For SiC (R3m), I searched for the pressure that brings the density to 3.492 g/cm³ ± 0.001 g/cm³. All runs used Tersoff in LAMMPS. My runs are restricted to a fixed set of settings, namely 0, 5, 10 and 20 GPa.

I began with a run at 0 GPa, which gave 3.398 g/cm³. So far the result is too low. It is known that pressure raises the density. On that basis I continued with 5 GPa, which gave 3.466 g/cm³. I continued in the same direction to 10 GPa, since the previous step had not gone far enough. It gave 3.489 g/cm³. The last step went the right way but not far enough, so I ran 20 GPa next. It gave 3.492 g/cm³. The result lies within the tolerance of the target, so no further runs are needed.